**Which of the crystals that contain germanium has the wanted Young's modulus**

Problem: which of the 17 crystals that contain germanium has a Young's modulus of 47 GPa, to within 7 GPa? The Young's modulus is calculated with MACE-MPA-0 in MACE 0.3.16, one candidate at a time. From earlier calculations, the volumes per atom of the candidates are as follows.

```
candidate	volume per atom (Å³)
CaGe2 (R-3m)	24.047
CoPdGe2 (P2_1)	14.185
MnCdGeO4 (Imma)	12.657
Na2Ga2Si3GeO12 (P1)	11.177
Mg2GeO4 (P-3m1)	11.388
Co2PdPtSiGe3 (Pm)	14.507
Ge9Sn (R3m)	24.476
CuGeSbSe (R3m)	25.287
YTaSiGe (Pc)	18.585
PdPtSiGe (Cm)	15.789
Pd3PtSi2Ge2 (Pm)	15.661
NiPdIr2Ge4 (Pm)	15.493
GeSn (zinc blende)	28.480
Fe2SiGe (Pmn2_1)	12.589
Ge9Sn (Imm2)	24.416
Si3Ge5Sn2 (C2)	24.327
Si2Ge3SnN8 (C2)	11.718
```

We are guided by earlier results for crystals that contain germanium: where the volume per atom is larger, the Young's modulus is mostly lower.

The calculation for CoPdGe2, taken first, gives 95 GPa. The value is too high. Moving to a larger volume per atom, YTaSiGe (18.585 Å³) gives 182 GPa. YTaSiGe does not follow the rule of thumb: its result lies further from the target. Other factors besides the volume per atom matter, and we continue. Since the value exceeds the target, we choose a larger volume per atom: GeSn (28.480 Å³), which gives 51 GPa. This crystal therefore meets the requirement, which ends the search.